At what share of Ti replaced by Sn does the mean nearest-neighbour distance of TiO2 (I4_1/amd) equal 2.0288 Å to within 0.0060 Å? This is determined by rigid-ion Morse calculations in LAMMPS. Calculations are available only at the following settings: 0, 25, 50, 75 and 100 %.

The search begins at 0 %, where the value obtained is 1.9195 Å. An extreme setting was used first and gave a value below the target. The search is thus confined to the settings on the opposite side, of which 50 % is taken next. It yields 1.9734 Å. Since the value approached the target without reaching it, the setting is moved further, to 75 %, giving 1.9857 Å. The last step moved in the right direction but not far enough, so the next run is at 100 %, further on. It gives 2.0295 Å. With this result the target of 2.0288 Å is reached within the tolerance, and the search stops. Exact 2.0288 Å: about 99.6 %, by interpolation between runs.